This search asks which pressure gives Al2SbP (R3m) a lattice parameter a of 3.99 Å, with a tolerance of 0.01 Å. The answer comes from a series of calculations with PBEsol in the unnamed code. Only 0, 2, 4, 6 and 8 GPa are available as settings for the runs, and any answer must be chosen from among them.

To get started, we calculate at 0 GPa and obtain 4.10 Å. Because the current value is too high, we need to push it the other way. Here a basic physical fact helps: pressure usually shortens the lattice parameters. Following it, we choose 2 GPa and obtain 4.06 Å. A linear estimate from the last two runs points to roughly 5.5 GPa. The nearest setting we can use is 6 GPa, which gives 3.99 Å. That result is close enough to the target, 3.99 Å, and the search ends after three runs.